## KNaO (half-Heusler): finding the pressure that gives the wanted density

The task is to find the pressure that brings the density of KNaO (half-Heusler) to 2.96 g/cm³, within 0.04 g/cm³. Calculations with PBE in Quantum ESPRESSO 7.5 answer it. At present the workflow accepts just the settings 0, 5, 10, 15 and 20 GPa.

At 0 GPa, the first calculation yields 2.28 g/cm³. The last run leaves the value too low. It is known that pressure raises the density. Accordingly, the next run takes 10 GPa, giving 2.77 g/cm³.

By a linear estimate, the target lies at about 13.9 GPa. The run at 15 GPa, the nearest available setting, gives 2.94 g/cm³. This falls within the tolerance, which completes the search in three runs.